Which strain along [010] under uniaxial stress gives CaMnTe2 (C2/m) a mean nearest-neighbour distance of 2.979 Å, allowing 0.001 Å? The answer comes from calculations with PBE, run in VASP 6.6.1. Runs can only be done at -2.25, -1.5, -0.75 and 0 %. Nothing in between is available.

The first run, at 0 %, gives 2.996 Å.

So far the result is too high. It is known that stretching a crystal usually moves its atoms apart. This points to -0.75 % as the next setting, and it gives 2.987 Å.

A straight line through the two latest runs crosses the target at about -1.42 %. The run at -1.5 %, nearest to this, gives 2.979 Å.

The target of 2.979 Å is met within the tolerance, and the search finishes after three runs.